Finding the strain along [11-20] under uniaxial stress at which ScGa2N3 (P6_3mc) reaches a target band gap

Target: a band gap of 1.98 eV (tolerance 0.01 eV) for ScGa2N3 (P6_3mc), to be reached by adjusting the strain along [11-20] under uniaxial stress. Method optB86b-vdW, code VASP. Before these calculations, all structures were relaxed with PBE. No settings other than 0, +0.8, +1.6 and +2.4 % can be run.

At 0 %, the result is 2.08 eV. The value from the first run, taken at a range limit, exceeds the target. The search continues on the one open side with +1.6 %, which gives 1.98 eV. That meets the target of 1.98 eV. Search complete.